The aim is to find, among 9 crystals of space group Cmmm, a crystal whose band gap is 1.16 eV to within 0.10 eV. The band gap was computed with PBE in CP2K 2026.2, one candidate at a time. We did not relax the structures again. They had already been relaxed with PBE+D3(BJ). For all candidates, the mean atomic mass is already known. The values are given in the following table.

| candidate | mean atomic mass (u) |
|---|---|
| TaSbF8 | 45.47 |
| OsI2F2 | 96.41 |
| NbSbCl8 | 49.83 |
| TaPF8 | 36.39 |
| TaSbCl8 | 58.63 |
| VSbCl8 | 45.63 |
| OsI2Br2 | 120.77 |
| OsI2Cl2 | 102.99 |
| TaBiF8 | 54.19 |

Among crystals of space group Cmmm, a higher mean atomic mass mostly goes with a smaller band gap, according to earlier results. This guides which candidate to try next.

Starting with OsI2Br2, we obtain a band gap of 0.00 eV.

Since the result is too low, we moved to a lower mean atomic mass and calculated OsI2Cl2 (102.99 u), obtaining 0.00 eV.

This is below the target, so we turned to TaSbCl8, whose mean atomic mass of 58.63 u is lower. Its result is 1.12 eV.

The search is complete: this is the crystal being looked for.